The question is which of 15 crystals that contain gold reaches a formation energy of -0.2330 eV/atom, with a tolerance of 0.0400 eV/atom. r2SCAN calculations in the unnamed code test one candidate at a time. Earlier calculations give the volume per atom of each candidate, as listed below.

```
candidate   structure  volume per atom (Å³)
HfZnAu2S4       I-42m                22.337
InAg2Au        P4/mmm                18.402
AuPd2Sn       Heusler                16.829
Cs2AuPCl6      P4/mmm                27.674
LaZnAuAs2        P3m1                22.816
AuSnAs             C2                25.203
Mg6AuSb          Amm2                21.841
Al2CoAu       Heusler                13.612
Cs2AuSbCl6     P4/mmm                31.491
Th2Au3Pt        P-6m2                22.520
Th2Au          I4/mcm                27.973
Ni2CuAuSn4       P2/m                18.701
InCuAu2        I4/mmm                16.970
CoAu5Sn6        P-3m1                21.660
InAg2Au         P-6m2                18.862
```

Among crystals that contain gold, a larger volume per atom mostly goes with a lower formation energy, according to earlier results. The choice of candidate follows this.

1. HfZnAu2S4 comes first. Its formation energy is -0.7098 eV/atom.
2. The value falls short, so the next candidate has a smaller volume per atom: InCuAu2 (16.970 Å³), giving -0.1023 eV/atom.
3. The last two results, joined by a straight line, suggest a volume per atom of about 18.125 Å³. Among the remaining crystals, InAg2Au (P4/mmm) at 18.402 Å³ is closest. It gives -0.1114 eV/atom.
4. That is too high, so a crystal with a larger volume per atom comes next: InAg2Au (P-6m2), with 18.862 Å³. It gives 0.0129 eV/atom.
5. The result for InAg2Au (P-6m2) moved away from the target, against the rule of thumb, so volume per atom is not all that counts. The search goes on. Since the value is too high, CoAu5Sn6 follows, with its larger volume per atom of 21.660 Å³. The result is -0.0918 eV/atom.
6. That lies above the target. Choosing a larger volume per atom leads to Mg6AuSb, at 21.841 Å³, which gives -0.1996 eV/atom.

This crystal meets the target within the tolerance, which ends the search.